# Finding the right pressure for the longitudinal speed of sound of FeSi (P2_13)

Our aim was to tune the pressure until the longitudinal speed of sound of FeSi (P2_13) came within 0.040 km/s of 8.788 km/s. All runs were done in VASP with PBEsol. Only the settings 0, 4, 8, 12 and 16 GPa were possible for the runs.

We started at 0 GPa and got 8.253 km/s. The value from the first run, at the extreme setting, was too low. With only one direction left to go, we moved on to 8 GPa. This run gave 8.636 km/s. Drawing a straight line through the last two results puts the target near 11.2 GPa, so we ran the closest available setting, 12 GPa, and got 8.809 km/s. This meets the target of 8.788 km/s within the tolerance, which ends the search.